The question here is at which share of N replaced by As the lattice parameter a of GaIn3N4 (Pm) reaches 9.49 Å, within 0.10 Å. Calculations with PBEsol in SIESTA 5.4.2 are used to answer it. Calculations are available only at the following settings: 0, 25, 50, 87.5 and 100 %.

A first calculation at 0 % yields 8.23 Å.

The opening run was placed at the edge of the range of settings. Its result fell short of the target, which leaves only the settings on one side to explore. Moving to 50 % gives 9.28 Å.

That moved in the right direction without reaching the target. A run further on, at 87.5 %, gives 9.82 Å.

The search ends without a match. The target of 9.49 Å lies between the results for 50 % and 87.5 %, two neighbouring settings, yet neither is close enough. Of the two, 50 % comes nearest, with 9.28 Å. Interpolating linearly between them places the target at roughly 65 %.